**Search for a specified substitution energy among arsenic-doped crystals that contain silicon**

Among 9 arsenic-doped crystals that contain silicon, a crystal with a substitution energy of 1.1 eV within 0.1 eV is sought. The substitution energy is obtained for one candidate after another from PBEsol calculations in the unnamed code.

The following table summarises the distance to the site's neighbours of the candidates, taken from earlier calculations.

| candidate | crystal structure | defect | mean distance to neighbours (Å) |
|---|---|---|---|
| Ta2Si | I4/mcm | As-doped, cell of 24 atoms | 2.6322 |
| HfTiW2Si4 | Pm | As-doped, cell of 32 atoms | 2.6461 |
| ZrSiO4 | I4_1/a | As-doped, cell of 24 atoms | 2.2430 |
| Si2Ge2SnC | P3m1 | As-doped, −2% biaxial strain in the (0001) plane, cell of 24 atoms | 2.3682 |
| Si6Ge3Sn2C | P1 | As-doped, cell of 48 atoms | 2.4981 |
| NiPdSi | Amm2 | As-doped, cell of 27 atoms | 2.4462 |
| Si5Ge7 | C2 | As-doped, cell of 36 atoms | 2.4803 |
| VW2Si3Ge3 | Cm | As-doped, cell of 27 atoms | 2.6587 |
| Ag2HgSiSe2S2 | C2 | As-doped, cell of 32 atoms | 2.3529 |

Earlier results for arsenic-doped crystals that contain silicon show that those with a larger distance to the site's neighbours mostly have a lower substitution energy. This guides the choice of the next candidate. For As-doped Si5Ge7, the first candidate, the calculated substitution energy is 0.6 eV. With the result too low, a candidate with a smaller distance to the site's neighbours is selected, namely As-doped NiPdSi at 2.4462 Å. It yields 1.1 eV. This is the crystal that was sought, and the search ends.